# Choosing the pressure that gives LaScO3 (I4/mcm) a target lattice parameter a

This search seeks the pressure for which the lattice parameter a of LaScO3 (I4/mcm) equals 5.64 Å within 0.01 Å. All runs are SevenNet-0+D3(BJ) calculations in SevenNet. Only the settings 0, 2.5, 5, 7.5 and 10 GPa are available for calculation.

The first run, at 5 GPa, gives 5.60 Å. The last result was too low. The relevant physical fact is that pressure usually shortens the lattice parameters. Accordingly, 0 GPa was chosen next. This run gave 5.67 Å.

A straight line through the last two runs reaches the target at about 2.1 GPa. The nearest available setting is 2.5 GPa, which gives 5.64 Å. This is within the tolerance. The search is complete.